We want to find the pressure at which SrSc2SnO6 (R32) has a volume per atom of 12.55 Å³, allowing 0.06 Å³ either way. Each run is a calculation with PBE in VASP. Runs are available at 0, 4, 8 and 12 GPa and at no other settings.

The first run, at 0 GPa, gives 13.33 Å³. It helps to recall that pressure lowers the volume per atom. With the value too high, this points us toward 8 GPa, which gives 12.53 Å³. That result is close enough to 12.55 Å³, and we can stop.